The task is to find, among 14 crystals that contain zinc, a crystal whose band gap is 1.5 eV within 0.2 eV. The calculations use HSE06 in VASP 6.6.1. They are done one candidate at a time. The atomic positions and cells had already been relaxed with r2SCAN. Each candidate's mean atomic mass is known in advance, as follows:

| candidate | structure | mean atomic mass (u) |
|---|---|---|
| Sr3ZnO4 | Cmmm | 49.03 |
| TiZn2SnO6 | R3 | 39.33 |
| KZn4As3 | P4/mmm | 65.67 |
| RbZnBi | P4/nmm | 119.94 |
| Zn2SiSnSb4 | I-4 | 95.57 |
| Zn2GeSnAs4 | Aem2 | 77.72 |
| ZnP2 | Pna2_1 | 42.44 |
| ZnCuAgGeS4 | I-4 | 54.71 |
| Ti3Zn2O8 | R-3m | 30.95 |
| Zn4TeSe3 | P3m1 | 78.25 |
| ScZnAlO4 | Imma | 28.76 |
| Mg2Zn3O5 | Imm2 | 32.47 |
| Zn3Ga3Sb2AsS3 | Cm | 68.33 |
| Zn3SeS2 | Cm | 56.54 |

Among crystals that contain zinc, a higher mean atomic mass mostly goes with a smaller band gap. Earlier results show this. It guides which candidate to try next.

Starting with TiZn2SnO6, we obtain 4.4 eV. Above the target, so we move to a higher mean atomic mass. Zn2SiSnSb4 (95.57 u) yields 0.9 eV. The linear estimate from the last two results is a mean atomic mass of about 85.93 u. Among the remaining candidates, Zn4TeSe3 is nearest, with 78.25 u. The result is 1.5 eV. That crystal meets the target of 1.5 eV. The search ends after three runs.